### Finding the share of Ge replaced by Sn at which GeTe (R3m) reaches a set lattice parameter a

Sought is the share of Ge replaced by Sn that brings the lattice parameter a of GeTe (R3m) to 4.29 Å, to within 0.01 Å, as calculated with PET-OMAD-S in UPET. At settings other than 0, 25, 50, 75 and 100 %, no runs are possible.

A first calculation at 25 % yields 4.22 Å.

That is too low, and one run alone does not show which way to go, so a second run is made at 75 %. It gives 4.37 Å.

Next comes 50 %, the available setting nearest to 48 %, where a straight line through the last two runs reaches the target. It gives 4.29 Å.

At 50 % the result is 4.29 Å, which meets the target of 4.29 Å. That took three runs in all.

Listed below, in order of execution, are the runs described so far.

| share replaced (%) | a (Å) |
|---|---|
| 25 | 4.22 |
| 75 | 4.37 |
| 50 | 4.29 |